Goal: find the strain along [0001] under uniaxial stress at which Al2GaP3 (P3m1) has a maximum zone-centre phonon frequency without LO shift of 435 cm⁻¹, give or take 1 cm⁻¹. Method: PBEsol in VASP. Calculations were possible at 0, +1, +2 and +3 %, and at no other settings.

Starting point 0 %, result 441 cm⁻¹. First run: an extreme setting, and the value is too high. There is nothing further out in that direction, so the search moves the other way. +2 % gives 432 cm⁻¹. A linear estimate gives about +1.3 %. The closest available setting is +1 %, with 435 cm⁻¹. That meets the target of 435 cm⁻¹ within the tolerance. The search is finished.